To find which of 9 crystals of space group R3m has a mean nearest-neighbour distance within 0.030 Å of 2.085 Å, I calculated the candidates in turn with PBE, using VASP. Here are the candidates with their mean atomic mass, which I had beforehand:

| candidate | mean atomic mass (u) |
|---|---|
| Mg6CdTe5Se2 | 75.3 |
| Li2V3MnO8 | 25.0 |
| CoPtSeO | 87.2 |
| BaSnS3 | 70.4 |
| ZrNbCN | 52.5 |
| ZnHgSe2 | 106.0 |
| HfSi4Ge4C | 59.3 |
| Sc2AlBN4 | 23.0 |
| MgSnSeS | 63.5 |

The choice was guided by earlier results on crystals of space group R3m: those with a higher mean atomic mass mostly also have a larger mean nearest-neighbour distance.

The first crystal I calculated was BaSnS3, which gave 2.852 Å. The result exceeded the target, and a candidate with a lower mean atomic mass was chosen, Sc2AlBN4 at 23.0 u. This gave 2.071 Å. So this one fits, and I did not need to look further.